### In5Bi3 (I4/mcm): strain along [110] under uniaxial stress needed for a given mean nearest-neighbour distance

Target: a mean nearest-neighbour distance of 3.1571 Å (within 0.0007 Å) for In5Bi3 (I4/mcm). The strain along [110] under uniaxial stress is varied and each setting is calculated with LDA in the unnamed plane-wave code. The entries for this crystal cover -3, -2, -1 and 0 % and no other settings.

First run: 0 %, giving 3.1585 Å.

The value so far is too high. Since stretching a crystal usually moves its atoms apart, the next run uses -2 %, which gives 3.1525 Å.

Between -2 % and 0 % lies the target. At -1 %, the result is 3.1551 Å.

Between the neighbouring settings -1 % and 0 %, the result crosses the target of 3.1571 Å, but both values miss the tolerance. Closest is 0 %, giving 3.1585 Å. A straight line through the two results meets the target at roughly -0.4 %.